**Finding the biaxial strain in the (0001) plane that gives Si5GeSnC5 (P3m1) a target volume per atom**

I wanted to find the biaxial strain in the (0001) plane at which Si5GeSnC5 (P3m1) has a volume per atom of 12.4 Å³, give or take 0.1 Å³, and used rev-vdW-DF2 in VASP 6.6.1 to get there. Keep in mind that I can only compute at -2.4, -1.2, 0, +1.2 and +2.4 %.

At +2.4 % the first calculation gives 13.6 Å³. So far the value is too high. We know that stretching a crystal usually gives it more volume, so the next setting I tried was 0 %. It gave 13.0 Å³.

The straight line through the last two results hits the target around −2.4 %. The closest setting is −2.4 %, and that gives 12.4 Å³. That falls inside the tolerance, and the search took three runs in total.

I've put every run from above into the table below, in chronological order.

```
strain (%)  volume per atom (Å³)
2.4                         13.6
0                           13.0
−2.4                        12.4
```